Which of 10 crystals that contain scandium has a volume per atom of 13.0 Å³, within 0.3 Å³? We calculate the volume per atom one candidate at a time with LDA in VASP 6.6.1.

The candidates and their known mean atomic masses are as follows.

```
candidate   structure  mean atomic mass (u)
LaScTiAlO6         R3                  35.5
ScMn2        P6_3/mmc                  51.6
ScPb2BiO6      P4/mmm                  76.4
ScSb3Te5Se         Pm                 112.7
Sc4GaCuO8       F-43m                  31.5
Sc2HfFe        P4/mmm                  81.1
YScAl2N4         Pmmm                  30.5
ScTaO4          P-4m2                  48.3
ScInO3            R3c                  41.6
YSc2N3         P2_1/m                  36.8
```

For crystals that contain scandium, earlier results mostly pair a higher mean atomic mass with a larger volume per atom. Candidates are picked with this in mind.

A first run on ScTaO4 yields 10.1 Å³. Since the result falls short, the next pick has a higher mean atomic mass: ScMn2 at 51.6 u, yielding 12.9 Å³. With this result, the crystal that was looked for is found after two runs.